## Exercise: the biaxial strain in the (001) plane that gives ScInN2 (C2/m) a chosen in-plane stress

Problem: for ScInN2 (C2/m), which biaxial strain in the (001) plane brings the in-plane stress to 8.276 GPa within 0.800 GPa? Each trial is a PBEsol calculation in VASP. The search is restricted to -2, -1, +1 and +2 %, since no other settings can be run.

At -1 %, the first run gives -4.236 GPa.

So far the result is too low, and more stretching needs more tensile stress. This points to +2 %, which gives 7.739 GPa. The result meets the target 8.276 GPa within the tolerance, so no further run is needed.